# Which of the crystals that contain nitrogen meets a target Fermi velocity?

Which of 10 crystals that contain nitrogen has a Fermi velocity of 9.348 ×10⁵ m/s, within 0.100 ×10⁵ m/s? To answer this, the Fermi velocity is calculated candidate by candidate at the PBE+rVV10L level using VASP 6.6.1. All structures had been optimised with PBE before the present calculations.

The table below lists the previously known mean atomic mass of each candidate.

| candidate | structure | mean atomic mass (u) |
|---|---|---|
| VN | NiAs type | 32.5 |
| MoN | WC type | 55.0 |
| In2TeN | R-3m | 92.8 |
| In2SN | R-3m | 68.9 |
| Zr2SN | P4/mmm | 57.1 |
| HfN | rock salt | 96.2 |
| Hf2SN | P4/mmm | 100.8 |
| In2SeN | R-3m | 80.7 |
| TiN | rock salt | 30.9 |
| MoN | NiAs type | 55.0 |

Among crystals that contain nitrogen, previous calculations show that a higher mean atomic mass generally accompanies a higher Fermi velocity. The selection is informed by this correlation. MoN (WC type) is calculated first and gives 6.171 ×10⁵ m/s. As this falls short of the target, a crystal with a higher mean atomic mass is chosen next: HfN, with 96.2 u, which gives 10.625 ×10⁵ m/s. Joining the two most recent results with a straight line indicates a mean atomic mass of roughly 84.4 u. In2SeN, at 80.7 u, is the closest remaining choice and returns 9.352 ×10⁵ m/s. The result agrees with 9.348 ×10⁵ m/s within the tolerance, so this crystal is the one sought.